The target was a minimum direct gap of 0.70 eV, within 0.05 eV, for InAs (zinc blende), to be reached by choosing the thickness of a film with (110) faces. The calculations were done with RPBE in PySCF 2.15.1. All crystal structures came from an earlier relaxation with r2SCAN. Only 4.3, 6.5, 8.6 and 10.8 Å were available as settings for the runs.

The first run, at 4.3 Å, gave 1.71 eV. Starting from an extreme setting gave a value that was too high. With every remaining setting on one side, 6.5 Å was tried next, and the result was 0.97 eV.

The direction was right, but the target was not yet reached, so 10.8 Å came next and gave 0.73 eV. That value was close enough to 0.70 eV, and the search stopped there, having taken three runs.